## A target ionisation energy among films that contain antimony

This section searches 11 films that contain antimony for an ionisation energy of 5.039 eV, with a tolerance of 0.060 eV. The calculations use r2SCAN in the unnamed code and proceed candidate by candidate. The table below lists the mean nearest-neighbour distance of each candidate, as known from earlier calculations.

| candidate | crystal structure | film | mean nearest-neighbour distance (Å) |
|---|---|---|---|
| Al3InSb3As(11-20) | R3m | 17.3 Å | 2.59 |
| BaSb2O6(11-20) | P-31m | 5.4 Å | 1.98 |
| Ga2SbAs(11-20) | P3m1 | 10.6 Å | 2.49 |
| Mg2SbN3(110) | Cmc2_1 | 15.4 Å | 1.99 |
| InSb(110) | – | 12 Å, Sb at the surface | 2.84 |
| CaMg2Sb2(10-11) | P-3m1 | 7.1 Å | 2.81 |
| Ti2GaPt2Sb(110) | I-42d | 10.7 Å | 2.55 |
| GaHgSbTe(11-20) | R3m | 11.1 Å | 2.67 |
| NaSb(001) | P2_1/c | 16.4 Å | 3.04 |
| In3Sb2As(010) | Imm2 | 20.7 Å | 2.71 |
| GaIn4Sb3As2(010) | Cm | 8.9 Å | 2.64 |

Among films that contain antimony, a larger mean nearest-neighbour distance has in earlier results mostly gone together with a lower ionisation energy. The search draws on this tendency.

For BaSb2O6(11-20), the first candidate, the calculation yields 6.460 eV. The result exceeds the target. We therefore turn to GaIn4Sb3As2(010), whose mean nearest-neighbour distance of 2.64 Å is larger. Its value is 4.886 eV. A straight line through the last two results puts the target at a mean nearest-neighbour distance of about 2.58 Å. Among the remaining candidates, Al3InSb3As(11-20) comes nearest with 2.59 Å, and it gives 4.811 eV. Contrary to the rule of thumb, Al3InSb3As(11-20) takes the result further from the target. Other factors besides the mean nearest-neighbour distance must play a part. We go on. The next candidate, Ga2SbAs(11-20), has a smaller mean nearest-neighbour distance of 2.49 Å, since the last result was too low. It gives 5.007 eV. The result falls within the tolerance around the target. This crystal is therefore the one looked for, found after four runs.